The search covers 11 crystals that contain silicon, looking for one with a minimum direct gap of 2.45 eV, within 0.10 eV. Each candidate is calculated separately with r2SCAN in GPAW.

From earlier calculations, the volume per atom of each candidate is already known:

\begin{tabular}{lrr}
\hline
candidate & structure & volume per atom (Å³) \\
\hline
Hf2Si2SO7 & Cm & 12.19 \\
BeSiAs2 & I-42d & 19.02 \\
SiGe5N8 & F-43m & 9.64 \\
SiGe5 & Imm2 & 22.39 \\
LiInSi & half-Heusler & 20.17 \\
SiGe & Ama2 & 21.46 \\
Si5GeSn2 & Pm & 23.82 \\
TiSi3O8 & C2/m & 8.49 \\
YNbSi2O8 & I-4m2 & 11.07 \\
SiC & R-3m & 11.00 \\
HfTi2SiO8 & Immm & 10.32 \\
\hline
\end{tabular}

The search is guided by earlier results for crystals that contain silicon, in which a larger volume per atom usually came with a smaller minimum direct gap. The first candidate is HfTi2SiO8, with a minimum direct gap of 2.34 eV. The result is too low. Aiming higher, we pick a candidate with a smaller volume per atom, namely SiGe5N8 with 9.64 Å³, and obtain 2.48 eV. This crystal meets the target, and the search stops here.